The question is at which pressure the lattice parameter b of LiSb3O8 (P2_1/c) reaches 4.728 Å, within 0.006 Å. Calculations with PBEsol in VASP provide the answer. Only the settings 0, 3, 6 and 9 GPa can be examined, as the runs are restricted to these values.

At 6 GPa, the initial run yields 4.649 Å.
It is known that pressure usually shortens the lattice parameters. As the result so far was too low, the search continued with 3 GPa, yielding 4.689 Å.
A linear estimate based on the two most recent runs places the target near 0.1 GPa, so the next calculation is made at 0 GPa, the closest available setting. It yields 4.731 Å.
This lies within the tolerance, and the search ended there.